Which of 13 crystals of three elements has a formation energy of -1.559 eV/atom, within 0.080 eV/atom? The formation energy is calculated for one candidate at a time with SevenNet-l3i5 in SevenNet. For all candidates, the mean atomic mass is known beforehand:

| candidate | structure | mean atomic mass (u) |
|---|---|---|
| Au12Sn3Sb | Fmm2 | 177.6 |
| Ca4Te3Se | Pm-3m | 77.8 |
| Ge4SeS7 | R3m | 49.5 |
| In8CdAu | C222 | 122.8 |
| ZnGe2O5 | Cmcm | 36.3 |
| Al2Ga3As5 | Cm | 63.8 |
| Ru2SiGe | Heusler | 75.7 |
| TiC2O6 | C2 | 18.7 |
| Mg2SnO4 | I-42d | 33.0 |
| Ti3SiO8 | C2 | 25.0 |
| Ge2SnS3 | P-3m1 | 60.0 |
| RuPbO3 | P6_3/mmc | 71.3 |
| Ba8S7O | P-3m1 | 83.7 |

Among crystals of three elements, a higher mean atomic mass mostly goes with a higher formation energy, according to earlier results. The search uses this. The search starts with Ge2SnS3, which gives -0.263 eV/atom. Too high. The next choice is TiC2O6, whose mean atomic mass is lower at 18.7 u. It yields -1.600 eV/atom. This is the crystal sought, and the search ends.